At which pressure the lattice parameter a of AlAuTeSe (Pmm2) reaches 3.982 Å, within 0.004 Å, is determined below by a series of PBE+D3(BJ) calculations in Quantum ESPRESSO. The available runs are restricted to the settings 0, 2, 4, 6 and 8 GPa.

The first run, at 2 GPa, gives 4.027 Å.

It is known that pressure usually shortens the lattice parameters. With the present value too high, the appropriate next setting is 4 GPa, and it gives 4.004 Å.

A straight line through the last two runs reaches the target at about 5.9 GPa. The nearest available setting is 6 GPa, which gives 3.984 Å.

With this result the target of 3.982 Å is met within the tolerance, and the search ends.